The target is a volume per atom of 25.24 Å³, within 0.60 Å³. The candidates are 14 crystals of two elements. One candidate at a time is calculated with PBEsol+D3(BJ) in the unnamed code. Already known for all candidates is the mean atomic mass. It appears in the table.

\begin{tabular}{lrr}
\hline
candidate & structure & mean atomic mass (u) \\
\hline
Ga3Se & Cu3Au type & 72.03 \\
SnSe & rock salt & 98.84 \\
AlN & zinc blende & 20.49 \\
ZrS & rock salt & 61.64 \\
NbC & rock salt & 52.46 \\
PtTe & R-3m & 161.34 \\
ScAl3 & Cu3Au type & 31.48 \\
LaS & rock salt & 85.48 \\
In2Sb & P6\_3/mmc & 117.13 \\
SiO2 & P3\_221 & 20.03 \\
FeO & rock salt & 35.92 \\
BeTe & zinc blende & 68.31 \\
AlN & rock salt & 20.49 \\
TiNi & CsCl type & 53.28 \\
\hline
\end{tabular}

Earlier results for crystals of two elements show a trend. Those with a higher mean atomic mass mostly have a larger volume per atom. This guides the choice of candidate.

1. The first candidate is Ga3Se. Its volume per atom comes out as 18.85 Å³.
2. The target is higher. Hence In2Sb is tried, whose mean atomic mass is higher at 117.13 u. Its value is 24.89 Å³.

The crystal matches the target within the tolerance. No further candidates are needed.